We seek the share of Na replaced by Li at which Na2CO3 (C2/m) attains a mean nearest-neighbour distance of 1.59 Å, within 0.01 Å, using PBEsol calculations in the unnamed plane-wave code. Calculations are, however, available only at 0, 25, 50 and 100 %, so the answer must be drawn from these settings alone.

Starting at 0 %, one obtains 1.67 Å. 25 % is taken next, because the first run, made at the outermost setting, returned a value that was too high and so left only one direction open. The value at 25 % is 1.61 Å. Continuing in the same direction to 50 %, one obtains 1.58 Å. As this is within the tolerance of the target, the search is complete, having required three runs in all.